### Locating the strain along [100] under uniaxial stress at which ReWMo2S8 (Pmm2) reaches a target density

Calculations with PBE+D3(BJ) in VASP determine at which strain along [100] under uniaxial stress the density of ReWMo2S8 (Pmm2) comes to 6.54 g/cm³ within 0.01 g/cm³. The available settings are limited to 0, +1, +2 and +3 %.

A first run at 0 % gives a value of 6.58 g/cm³. We know that stretching a crystal usually lowers its density. As the present value is too high, the search continues with +2 % and obtains 6.51 g/cm³. A linear estimate from the last two runs places the target near +1.1 %. We run the closest available setting, +1 %, and obtain 6.54 g/cm³. The search therefore ends after three runs, since the result falls within the tolerance.